The aim is to find the share of Pt replaced by Zr that brings the lattice parameter a of PtSi (Pnma) to 5.633 Å, to within 0.004 Å. Each run is a calculation with r2SCAN in VASP. Calculations are available only at 0, 6.25, 12.5 and 25 %.

The search begins at 12.5 %, which gives 5.658 Å.

Too high so far. A second run at 0 % is needed to see which way to go, and it gives 5.621 Å.

A straight line through the last two runs reaches the target at about 4.1 %. The nearest available setting is 6.25 %, which gives 5.630 Å.

That is close enough to the target of 5.633 Å, and the search stops here.